Which of 13 films with (110) faces has a surface energy of 1.190 J/m², within 0.020 J/m²? To find out, we run Stillinger-Weber calculations in LAMMPS, one candidate per run.

Earlier calculations have the mean nearest-neighbour distance for all the candidates, listed below.

```
candidate     crystal structure    film  mean nearest-neighbour distance (Å)
Cd2SeS(110)               I-42d   8.4 Å                               2.5521
ZnSe(110)           zinc blende   8.0 Å                               2.4548
HgS(110)            zinc blende  10.4 Å                               2.5365
Zn2CdS3(110)             Cmc2_1   5.8 Å                               2.3769
HgSe(110)           zinc blende  10.9 Å                               2.6342
ZnTe(110)           zinc blende  17.1 Å                               2.6418
ZnS(110)            zinc blende   9.6 Å                               2.3395
CdSe(110)           zinc blende  10.8 Å                               2.6194
Cd3SeS2(110)             Cmc2_1  18.8 Å                               2.5435
CdZnS2(110)               I-42d   7.9 Å                               2.3957
HgZnTe2(110)              I-42d   6.7 Å                               2.6839
CdTe(110)           zinc blende  14.0 Å                               2.8173
HgTe(110)           zinc blende  11.6 Å                               2.7972
```

We can lean on earlier results here. For films with (110) faces, a larger mean nearest-neighbour distance mostly comes with a lower surface energy.

The first candidate is Cd2SeS(110), and it gives 0.846 J/m². Below the target. Next is ZnS(110), whose mean nearest-neighbour distance is smaller at 2.3395 Å, giving 1.192 J/m². So this is the crystal we were looking for.